# Films with (10-11) faces that contain oxygen: locating a target minimum direct gap

Problem: find one of 8 films with (10-11) faces that contain oxygen with a minimum direct gap of 2.6 eV, allowing 0.1 eV. Calculations use PBE in VASP 6.6.1, one candidate at a time.

The table lists the mean nearest-neighbour distance of every candidate, taken from earlier calculations.

| candidate | crystal structure | film | mean nearest-neighbour distance (Å) |
|---|---|---|---|
| AlGaO3(10-11) | R-3 | 8.1 Å | 1.82 |
| Ga2O3(10-11) | R-3c | 4.2 Å | 1.82 |
| NaSbO3(10-11) | R-3 | 13.5 Å | 2.06 |
| Al2O3(10-11) | R-3c | 6.0 Å | 1.82 |
| ZnSnO3(10-11) | R-3 | 8.8 Å | 2.01 |
| Rb2O(10-11) | R-3m | 14.6 Å | 2.73 |
| LiNbO3(10-11) | R-3 | 4.3 Å | 1.86 |
| In2O3(10-11) | R-3c | 9.2 Å | 2.09 |

In earlier results for films with (10-11) faces that contain oxygen, crystals with a larger mean nearest-neighbour distance mostly have a smaller minimum direct gap. This rule, which applies to films with (10-11) faces that contain oxygen, directs the search.

We begin with Rb2O(10-11) and obtain 0.3 eV. This is too low, so a crystal with a smaller mean nearest-neighbour distance is tried next: In2O3(10-11), whose mean nearest-neighbour distance is 2.09 Å. It gives 0.9 eV. The result falls short of the target. We therefore choose AlGaO3(10-11), whose mean nearest-neighbour distance is smaller (1.82 Å), and obtain 2.6 eV. This crystal is the one sought, and the search ends.